# Matching a set formation energy: survey of crystals of space group Cmmm

We require a crystal, from 10 crystals of space group Cmmm, whose formation energy is -2.355 eV/atom (tolerance 0.090 eV/atom). Each candidate is calculated in turn with SIESTA 5.4.2 at the PBE level. The mean nearest-neighbour distance of each candidate is known from earlier calculations and is listed below.

| candidate | mean nearest-neighbour distance (Å) |
|---|---|
| Ni3PdSi8 | 2.379 |
| Ta3NbC4 | 2.234 |
| Lu2Co3Ru3B4 | 2.253 |
| TaAlCo | 2.677 |
| HfSi2SnO8 | 1.866 |
| HfTiN | 2.144 |
| TaVO5 | 1.842 |
| TiSi | 2.644 |
| TaW | 2.797 |
| Al3Ni5 | 2.449 |

Among crystals of space group Cmmm, a larger mean nearest-neighbour distance has generally gone with a higher formation energy in earlier results, and the search is steered accordingly.

The first calculation, for Ni3PdSi8, yields -0.278 eV/atom. Since the value is too high, the search moves to a smaller mean nearest-neighbour distance and takes TaVO5 (1.842 Å), which yields -2.414 eV/atom. This is the crystal sought, and the search ends after two runs.